**Finding the share of Ti replaced by Hf that gives Ti3VO8 (C2/m) a target maximum zone-centre vibration frequency**

Goal: a maximum zone-centre vibration frequency of 769.78 cm⁻¹ (tolerance 0.70 cm⁻¹) for Ti3VO8 (C2/m), by adjusting the share of Ti replaced by Hf. Method: PET-OMat-S in UPET 0.3.1. The available settings are limited to 0, 33.3, 66.7 and 100 %, and I have no runs at any other value.

I started at 100 % and obtained 774.22 cm⁻¹. Because the first result was too high at the extreme setting, only one side of the range is left to search. I took 33.3 % next and obtained 767.23 cm⁻¹.

The linear estimate from the two latest runs is 58 %. Taking the nearest setting, 66.7 %, I obtained 769.79 cm⁻¹. The result lies within the tolerance of the target, so no further runs are needed.

All of the runs above are summarized in the following table, in chronological order.

<table>
<tr><th>share replaced (%)</th><th>max. vibration at Γ (cm⁻¹)</th></tr>
<tr><td>100</td><td>774.22</td></tr>
<tr><td>33.3</td><td>767.23</td></tr>
<tr><td>66.7</td><td>769.79</td></tr>
</table>